The target was an elastic constant C11 of 150.33 GPa, with a tolerance of 2.00 GPa, and the candidates were 10 crystals that contain gallium. Each run used r2SCAN in GPAW 26.7.0 and covered a single candidate.

Before the search, we gathered the volume per atom of each candidate from earlier calculations:

```
candidate              volume per atom (Å³)
Ga3CuAs2Se2 (P-4m2)                   22.44
AlGaInSb3 (P3m1)                      30.93
LiGa3As2Se2 (P-4m2)                   23.14
AlGaAu (half-Heusler)                 18.34
AlGa2SbAs2 (P3m1)                     24.98
GaInAg2S4 (I-42m)                     23.06
Ga3SbAs2 (P3m1)                       24.81
AlGa5As6 (P3m1)                       22.90
GaRu (CsCl type)                      13.52
AlGaInAs3 (P3m1)                      24.67
```

Earlier data on crystals that contain gallium showed a larger volume per atom mostly paired with a lower elastic constant C11. The next candidate was chosen with this in mind.

1. For the first candidate, AlGaInSb3, the calculation gave 94.34 GPa.
2. The last value fell short of the target, so AlGa2SbAs2, with its smaller volume per atom of 24.98 Å³, was calculated next, giving 128.86 GPa.
3. Drawing a straight line through the last two results, we estimated that the target lay at a volume per atom of about 21.28 Å³. The closest remaining candidate was Ga3CuAs2Se2 (22.44 Å³), which gave 132.66 GPa.
4. Since the value was below the target, the search moved to a smaller volume per atom with AlGaAu, at 18.34 Å³, which gave 137.54 GPa.
5. The value lay below the target, so the search moved to a smaller volume per atom. For GaRu, with 13.52 Å³, the calculation gave 340.13 GPa.

After five runs, the search was stopped. The results gathered and the guiding rule placed the volume per atom of the wanted crystal between 13.52 Å³ and 18.34 Å³, but no remaining candidate had a value there. Of the crystals computed, AlGaAu came closest, with 137.54 GPa.